I search 10 crystals that contain lithium for a bulk modulus of 34.0 GPa, within 5.0 GPa, calculating each candidate in turn with PBE in VASP.

I list below the known formation energy of the candidates, as obtained in earlier calculations.

```
candidate      structure  formation energy (eV/atom)
Li3Cu         Cu3Au type                       0.013
LiInTe2            I-42d                      -0.636
Li2LaCd          Heusler                      -0.102
Ba2NaLiPd2H6       P-3m1                      -0.426
Li3AgO3         P4_2/mnm                      -1.359
Li3Cd         Cu3Au type                      -0.174
Li2BiAsO6             R3                      -1.378
Li2NbAsO6            R-3                      -2.027
Na2LiCo3O6          C2/m                      -1.371
Li2NbPO6              R3                      -2.276
```

Earlier results for crystals that contain lithium show that those with a higher formation energy mostly have a smaller value of bulk modulus. I use this to choose the next candidate.

First I calculate Li2NbPO6 and get 91.1 GPa. That is too high, so I take a crystal with a higher formation energy next: Na2LiCo3O6, whose formation energy is -1.371 eV/atom. It gives 141.1 GPa. The rule of thumb fails for Na2LiCo3O6: its result is further from the target. So the formation energy does not settle it, and I keep searching. Since the value is too high, the next candidate should have a higher formation energy. We chose Li3Cu, with 0.013 eV/atom, and found 26.6 GPa. The straight line through the last two results crosses the target at a formation energy near -0.076 eV/atom. The nearest candidate still open is Li2LaCd, with -0.102 eV/atom, and its result is 32.0 GPa. Li2LaCd meets the target with 32.0 GPa, after four runs.